Runs with r2SCAN in GPAW are used to find the share of Zn replaced by Cd at which MgZn3O4 (Pm) reaches a lattice parameter a of 5.5987 Å. A deviation of up to 0.0200 Å is accepted. The settings available for runs are 0, 33.3, 66.7 and 100 %, and no others.

The search begins with a run at 0 %, which gives 5.1813 Å. The first run at an extreme setting gave a value that was too low. This leaves settings on one side only. We therefore try 33.3 %. The result is 5.3443 Å. Drawing a straight line through the last two results gives about 85 %. The nearest setting we can use is 100 %. There the value is 5.6054 Å. This is within the tolerance of the target, 5.5987 Å. The search ends here, after three runs.